**Screening crystals that contain arsenic for a required transverse speed of sound**

Among 12 crystals that contain arsenic, we want the one whose transverse speed of sound lies within 0.1 km/s of 4.0 km/s. We calculate the transverse speed of sound for one candidate at a time with r2SCAN, using the unnamed code. Each candidate's mean atomic mass is known beforehand and appears in the table below.

```
candidate   structure  mean atomic mass (u)
MgSn2As2         R-3m                 82.31
Li5TiAs2N      P4/mmm                 27.38
GaIn2As2P        P3m1                 80.03
Al4As3P            Pm                 45.46
Al5Sb4As          I-4                 69.69
Ga2SbAs         P-4m2                 84.03
Ga6SbAs5         P3m1                 76.23
Al2AsP           P3m1                 39.96
Al2InBiAs2       P3m1                 87.93
MnInAsSe          R3m                 80.91
Al5AsP4           I-4                 33.37
AlIn3As3N        P3m1                 76.28
```

In earlier results for crystals that contain arsenic, candidates with a higher mean atomic mass mostly showed a lower transverse speed of sound. That trend guides the selection here.

Starting with Ga2SbAs, we obtain 2.7 km/s.

To bring the value up toward the target, we try a lower mean atomic mass. Al4As3P, at 45.46 u, gives 3.7 km/s.

According to a straight line through the two most recent results, the target corresponds to a mean atomic mass of about 33.89 u. The candidate closest to this value is Al5AsP4, with 33.37 u, and it produces 4.4 km/s.

The last two results, joined by a straight line, indicate a mean atomic mass of about 40.28 u. The next candidate is therefore Al2AsP, whose mean atomic mass of 39.96 u is closest, and the calculation gives 3.9 km/s.

That meets the requirement, and this crystal is the one the search was after. The search took four runs.